**Finding the biaxial strain in the (0001) plane that gives CdTe (wurtzite) the wanted density**

At what biaxial strain in the (0001) plane does the density of CdTe (wurtzite) come to 5.422 g/cm³ (within 0.010 g/cm³)? To find out, we ran PBE calculations in VASP 6.6.1. Runs can only be done at the following settings: 0, +1, +2 and +3 %.

The first run, at 0 %, gives 5.492 g/cm³.

Running +2 % next gives 5.354 g/cm³. The choice of side comes from the fact that stretching a crystal usually lowers its density, and the value before it was too high.

From a straight line through the last two points, the target should be at roughly +1.0 %. At +1 %, the nearest setting, we get 5.423 g/cm³.

The target of 5.422 g/cm³ is met within the tolerance, and the search ends here.